Search among crystals of space group R3m that contain phosphorus for a crystal with a prescribed minimum direct gap

Among 8 crystals of space group R3m that contain phosphorus, one with a minimum direct gap of 2.25 eV, within 0.07 eV, was sought. The minimum direct gap was calculated for one candidate at a time with Quantum ESPRESSO 7.5 at the RPBE level. Structural relaxation had been performed with PBEsol before the calculations reported here.

The mean atomic mass, already known for each candidate, is listed in the following table.

```
candidate   mean atomic mass (u)
Ga2AsP                     61.34
Al2Ga2InP5                 46.31
GaInP2                     61.62
Al2SbP                     51.67
In2AsP                     83.88
Al5As4P                    46.56
Al2AsP                     39.96
AlIn4P5                    64.11
```

In earlier results for crystals of space group R3m that contain phosphorus, candidates with a higher mean atomic mass mostly showed a smaller minimum direct gap. The search is directed accordingly.

The search was started with Al5As4P. Its minimum direct gap was found to be 2.11 eV.

A result below the target was obtained, so Al2Ga2InP5 was selected, having a lower mean atomic mass of 46.31 u. The calculation gave 1.36 eV.

Contrary to the rule of thumb, the result for Al2Ga2InP5 departed from the target. The mean atomic mass alone is thus insufficient as a guide, and the search was continued. Since the last result was too low, a candidate with a lower mean atomic mass was taken. For Al2AsP (39.96 u), 2.25 eV was obtained.

The target of 2.25 eV is thus met within the tolerance, and the search is concluded after three runs.